Using GFN1-xTB in tblite 0.8.0, we look for the biaxial strain in the (110) plane that brings the volume per atom of InP (zinc blende) to 27.0 Å³, within 0.1 Å³. Now, runs can be done at -1.2, 0, +1.2 and +2.4 %, but not at any other setting.

Beginning at -1.2 %, the result is 26.3 Å³.

The value so far is too low, and since stretching a crystal usually gives it more volume, the next setting to try is 0 %, which gives 26.7 Å³.

Drawing a straight line through the last two points puts the target near +0.9 %, so we go to +1.2 %, the closest available setting, and get 27.0 Å³.

That meets the target. At +1.2 % we have 27.0 Å³, and it took three runs to get there.